For CuAuSn2 (P3m1), I searched for the biaxial strain in the (0001) plane that gives a density of 9.62 g/cm³, within 0.01 g/cm³. The runs used CHGNet 0.3.0 in the chgnet package. I can only run it at -3.6, -2.4, -1.2 and 0 %.

The first run, at 0 %, gives 9.60 g/cm³.

Right now the value is too low. Since stretching a crystal usually lowers its density, I moved to -2.4 %. The value there is 9.74 g/cm³.

The results at -2.4 % and 0 % bracket the target. The next run was at -1.2 %, in between, and gives 9.66 g/cm³.

No setting meets the tolerance. -1.2 % and 0 % are neighbours, and the target of 9.62 g/cm³ falls between their results. Both miss it by too much. The nearest is 0 % at 9.60 g/cm³. Interpolating linearly, the target would be reached near -0.4 %.